# Search over biaxial strain in the (100) plane for a wanted volume per atom of ZrHfN2 (P4/mmm)

The aim was to find the biaxial strain in the (100) plane at which the volume per atom of ZrHfN2 (P4/mmm) reached 12.02 Å³, within 0.02 Å³. Calculations with PBEsol in VASP were used to answer this. The workflow allowed runs at 0, +1, +2 and +3 % and at no other settings.

A first calculation was made at +1 %. The result was 11.71 Å³. The run left the value too low. As stretching a crystal usually gives it more volume, the setting was moved to +2 %, and the result was 11.87 Å³. From the last two runs, a linear estimate placed the target near +2.9 %. The nearest available setting, +3 %, gave 12.03 Å³. With the result within the tolerance around the target of 12.02 Å³, the search was complete after three runs.